Which of the crystals of space group I-4 has the wanted band gap

The question is which of 11 crystals of space group I-4 reaches a band gap of 1.5 eV within 0.3 eV. Each candidate gets its own mBJ calculation in VASP. I used structures relaxed with PBEsol as input for these calculations.

The candidates and their mean atomic masses, which are already known:

| candidate | mean atomic mass (u) |
|---|---|
| MgCdSn2As4 | 84.2 |
| Mg2SiSnN4 | 31.4 |
| ZrHfGeSnO8 | 49.1 |
| AlNO4 | 17.5 |
| GaIn2BAs4 | 76.2 |
| ZnCu2SiSe4 | 67.1 |
| AlGa4N5 | 37.6 |
| AlAsO4 | 27.7 |
| AlPO4 | 20.3 |
| SrZrHfPbO6 | 66.1 |
| Hf2SiGeO8 | 48.8 |

Earlier results for crystals of space group I-4 show that those with a higher mean atomic mass mostly have a smaller band gap. I use this to guide the choice.

I start with Hf2SiGeO8, which gives 6.4 eV.

Too high, so I move to a higher mean atomic mass and pick MgCdSn2As4 (84.2 u). The result is 0.8 eV.

Drawing a straight line through the two most recent results, the target corresponds to a mean atomic mass of roughly 79.8 u. Of the candidates left, GaIn2BAs4 (76.2 u) is nearest, and its result is 1.3 eV.

The result is close enough to 1.5 eV, which makes this the crystal I was after.